## Finding the pressure that gives ZrO2 (fluorite) the wanted minimum direct gap

This page tracks a search: what pressure brings the minimum direct gap of ZrO2 (fluorite) to 3.855 eV, to within 0.006 eV? The calculations use PBE in FLEUR MaX-R8.1. We can run the calculations only at 0, 3, 6 and 9 GPa.

Starting at 0 GPa, we obtain 3.769 eV. We begin at the edge of the range and get a value that is too low. This leaves one direction open, so we continue with 6 GPa and obtain 3.857 eV. This lies within the tolerance, so the search stops here after two runs.